### Finding the biaxial strain in the (100) plane that gives SnS2 (I-42d) the wanted mean nearest-neighbour distance

This entry searches for the biaxial strain in the (100) plane at which the mean nearest-neighbour distance of SnS2 (I-42d) is 2.3922 Å, allowing 0.0005 Å. LDA calculations in GPAW supply the values. The calculations can be set up at -4.5, -3, -1.5 and 0 %, and at no other settings.

The first run, at 0 %, gives 2.3962 Å.

The value so far is too high. Since stretching a crystal usually moves its atoms apart, the next run moves to -1.5 %, which gives 2.3925 Å. That is close enough to the target of 2.3922 Å, and the search stops after two runs.